Using UPET with PET-MAD-S 1.6, candidates among 10 crystals of space group R3m are calculated one by one until one has an elastic constant C33 of 610.77 GPa, within 7.00 GPa.

Listed here: mean nearest-neighbour distance for every candidate, taken from earlier calculations.

```
candidate     mean nearest-neighbour distance (Å)
Mg3Hg2SeS4                                  2.502
HfTiC                                       2.167
Cd2SnPb2S5                                  2.826
Zn3Cd4Te6Se                                 2.689
Al2Ga2Sb3As                                 2.584
NbAuGeC                                     2.205
ZrNbC                                       2.220
Cu3AgGe4P4S4                                2.235
Si4GeSnN8                                   1.864
Al2In3As2P3                                 2.477
```

Guide for the choice: in earlier results for crystals of space group R3m, a larger mean nearest-neighbour distance mostly comes with a lower elastic constant C33.

1. First candidate: Al2Ga2Sb3As, with an elastic constant C33 of 113.49 GPa.
2. To bring the value up, Si4GeSnN8 is chosen (mean nearest-neighbour distance 1.864 Å, smaller). Result: 609.12 GPa.

Close enough to 610.77 GPa, so this crystal is the answer. Stopped after two runs.